The goal is a volume per atom of 13.41 Å³ for GaInN2 (P-4m2), give or take 0.01 Å³. The question is what strain along [110] under uniaxial stress gets there. We use PBEsol calculations in ABINIT 10.8.3 to find out. Runs were possible at a fixed set of settings only. These were 0, +1, +2 and +3 %.

The search begins at 0 %, with a result of 13.34 Å³. It is known that stretching a crystal usually gives it more volume. With the value too low, the search turns to +2 %. The result there is 13.41 Å³. The target is reached, and the search ends after two runs.